Determination of the biaxial strain in the (0001) plane yielding a specified band gap for In2SeS (P-3m1)

Calculations with LAK in VASP 6.6.1 were used to find the biaxial strain in the (0001) plane at which In2SeS (P-3m1) attains a band gap of 1.7 eV, within 0.1 eV. The structures used had been relaxed beforehand with PBE+D3(BJ). Only the values -4.5, -3, -1.5 and 0 % can be sampled in the calculations.

A first run was made at 0 % and gave 1.3 eV. With the first run placed at the end of the range and its value found to be too low, the settings on one side were excluded. The calculation at −3 % followed and gave 1.9 eV. A straight line through the last two runs reaches the target at about −2.0 %. The nearest available setting, −1.5 %, gave 1.6 eV. As this falls within the tolerance, no further settings were examined.